For ScPbPBr2 (P-6m2), the pressure was varied to bring the band gap to 1.235 eV, within 0.030 eV. Each run was an HSEsol calculation in VASP. The atomic positions and cell shapes came from an earlier relaxation with r2SCAN+rVV10. Calculations could be done only for the settings 0, 1.5, 3 and 4.5 GPa, and no values between or beyond these were available.

I started at 0 GPa, which gave 1.635 eV.

The value from the first run was too high, and that run had been made at one end of the range of settings. This left only settings on one side, and of these 3 GPa was run next, giving 1.221 eV. This result was close enough to the target of 1.235 eV, and the search was stopped after two runs.